For Bi3SbPClO4 (Cm), which biaxial strain in the (001) plane brings the density to 7.75 g/cm³, give or take 0.02 g/cm³? We find out by running PBE in Quantum ESPRESSO 7.5. Keep in mind that the runs are limited to -1.2, 0, +1.2 and +2.4 %.

A first run at 0 % comes out at 7.61 g/cm³.

The current value is too low. From physics, stretching a crystal usually lowers its density, so the search moves on to -1.2 %. The result is 7.74 g/cm³. This is within the tolerance, and no further runs are needed.